## Which value of the share of Li replaced by Na brings Li (bcc) to the wanted basal-plane product of resistivity and mean free path

My goal was a basal-plane product of resistivity and mean free path of 13.78 ×10⁻¹⁶ Ω m² for Li (bcc), within 0.08 ×10⁻¹⁶ Ω m², by adjusting the share of Li replaced by Na. I did the calculations in VASP at the PBEsol level. Of all the settings, only 0, 16.7, 66.7, 83.3 and 100 % are open to me for runs.

I began with 66.7 %, which gave 13.35 ×10⁻¹⁶ Ω m². This was too low. To see which way the value moves, I ran 83.3 % as well and got 13.74 ×10⁻¹⁶ Ω m². Close enough to the target, so I stopped here.